We search 11 crystals that contain carbon for a bulk modulus of 209.22 GPa, allowing 6.00 GPa. One candidate at a time is calculated with MACE-MPA-0 in MACE 0.3.16.

Earlier calculations give the formation energy of each candidate:

| candidate | structure | formation energy (eV/atom) |
|---|---|---|
| Ti3Ta3Al2C4 | P-3m1 | -0.7211 |
| Si4Ge5C3 | Cm | 0.2952 |
| SiGe7Sn2C10 | C2 | 0.4018 |
| Ga2CS | R3m | -0.0095 |
| SrC2 | I4/mmm | -0.0667 |
| Ge7Sn2C3 | P3m1 | 0.5049 |
| HfTiMo2CN3 | P3m1 | -0.6927 |
| TaNbSiC | P4/mmm | 0.0037 |
| Si4GeC5 | I-4 | -0.1446 |
| Ta3Si4Ge2C5 | Cm | 0.0883 |
| SrYCo4C4 | F222 | -0.0966 |

Among crystals that contain carbon, a higher formation energy mostly goes with a lower bulk modulus, as earlier results show. The search uses this to pick candidates.

1. The calculation for HfTiMo2CN3, the first candidate, gives 302.60 GPa.
2. The result is too high. With a higher formation energy of -0.1446 eV/atom, Si4GeC5 is next and gives 206.32 GPa.

Its value matches the target of 209.22 GPa within the tolerance, so this is the crystal we were looking for.